PET-OMAD-S calculations in UPET are run on 13 crystals that contain nitrogen, one at a time, until one shows an elastic constant C11 of 314.1 GPa within 10.0 GPa. The formation energy of every candidate is known from earlier calculations and listed below.

\begin{tabular}{lrr}
\hline
candidate & structure & formation energy (eV/atom) \\
\hline
Hf2TiN3 & I4/mmm & -1.933 \\
VW2N3 & R32 & -0.744 \\
Sc6GaN7 & R-3m & -1.820 \\
Si3Sn3N8 & R3 & -0.353 \\
Hf5CN4 & I4/m & -1.798 \\
NaYZnN2 & I4mm & -0.638 \\
Zr2NbC2N & P-3m1 & -1.242 \\
Ti5V2C2N5 & R3m & -1.499 \\
Ga2InSbN2 & P3m1 & -0.253 \\
MgZn2N2 & P-3m1 & -0.288 \\
InBN2 & I-42d & -0.389 \\
MgZr2N3Cl & P4/mmm & -1.568 \\
Al5GaPN5 & P3m1 & -1.130 \\
\hline
\end{tabular}

Earlier results for crystals that contain nitrogen show that those with a higher formation energy mostly have a lower elastic constant C11. This guides the choice.

The first calculation, for InBN2, gives an elastic constant C11 of 409.2 GPa. This is too high, so the next candidate has a higher formation energy: Ga2InSbN2, at -0.253 eV/atom. It gives 189.3 GPa. A linear estimate from the last two results places the target near a formation energy of -0.330 eV/atom. The closest candidate left is Si3Sn3N8, at -0.353 eV/atom, which yields 256.5 GPa. The search ends without a match. Based on the results so far and the rule guiding the search, the wanted crystal should have a formation energy between -0.389 eV/atom and -0.353 eV/atom, but none of the untried candidates falls in that range. The closest result was that of Si3Sn3N8, at 256.5 GPa.